### Tuning the band gap of Ba3HfTi2O9 (P4/mmm) by shear strain between [100] and [001]

Question: at which shear strain between [100] and [001] does the band gap of Ba3HfTi2O9 (P4/mmm) reach 2.067 eV, within 0.006 eV? Calculations with r2SCAN in VASP 6.6.1 answer it. The atomic positions and cells were relaxed with PBEsol before this step. Only the following settings are available: 0, +2.25, +4.5 and +6.75 %.

The first run is at +2.25 %. It gives 2.163 eV. Too high. A single run cannot tell which way to go. The next run is at +4.5 %: 2.127 eV. A straight line through the last two runs reaches the target at about +8.2 %. The nearest available setting is +6.75 %. It gives 2.064 eV. That meets the tolerance, and the search stops after three runs.

The runs described so far are listed below in order.

```
strain (%)  band gap (eV)
2.25                2.163
4.5                 2.127
6.75                2.064
```